Searching among crystals that contain aluminium for a chosen formation energy

The aim is to find which of 9 crystals that contain aluminium has a formation energy of -0.3874 eV/atom, within 0.0300 eV/atom. The formation energy is calculated with PBEsol+D3 in GPAW, one candidate at a time.

The mean atomic mass of each candidate is known beforehand and appears in the table below.

| candidate | structure | mean atomic mass (u) |
|---|---|---|
| AlSb | NiAs type | 74 |
| Al3Ga3As2P4 | Cm | 47 |
| AlGaInAs3 | P3m1 | 73 |
| Li3Al2GaS6 | C2 | 28 |
| Al2CdS4 | spinel | 42 |
| AlInO3 | R3c | 38 |
| Al2PBr | R3m | 41 |
| SrAl2P2 | P6_3/mmc | 41 |
| Al3AsP2 | Cm | 36 |

Previous work on crystals that contain aluminium indicates that a higher mean atomic mass usually accompanies a higher formation energy. This relation helps decide which candidate to try next.

The first calculation, for AlGaInAs3, yields a formation energy of -0.2800 eV/atom.

As the result exceeds the target, we turn to a crystal with a lower mean atomic mass, namely Al2CdS4 (42 u), which yields -1.1158 eV/atom.

To raise the value toward the target, we move to a higher mean atomic mass with Al3Ga3As2P4, whose mean atomic mass is 47 u. Its result is -0.4365 eV/atom.

What the results and the search rule suggest is a crystal with a mean atomic mass from 47 u to 73 u. No candidate that has not yet been tried lies in that interval. The search is therefore closed after three runs without a match, and the closest value reached was that of Al3Ga3As2P4, at -0.4365 eV/atom.